The mean nearest-neighbour distance of Ni4Si3Ge (Pm) was to be brought to 2.294 Å, within 0.001 Å, by choice of the biaxial strain in the (010) plane. The runs used PBE in VASP 6.6.1. No runs were possible between or beyond the listed settings, which were -2.25, -1.5, -0.75 and 0 %.

The first run, at -1.5 %, gave 2.297 Å. The next setting, -2.25 %, was chosen on the side indicated by the fact that stretching a crystal usually moves its atoms apart, as the value so far was too high. It gave 2.294 Å. The result fell within the tolerance, and no further runs were needed.